We search for the pressure that brings the density of Si7Ge2C5 (R3m) to 3.74 g/cm³ ± 0.01 g/cm³. All runs use LDA in CP2K. Runs are possible only at 0, 1, 2 and 4 GPa.

A first calculation at 2 GPa yields 3.81 g/cm³. The current result is too high. It is known that pressure raises the density. This points to 0 GPa, which gives 3.74 g/cm³. That is close enough to 3.74 g/cm³. No further runs are needed.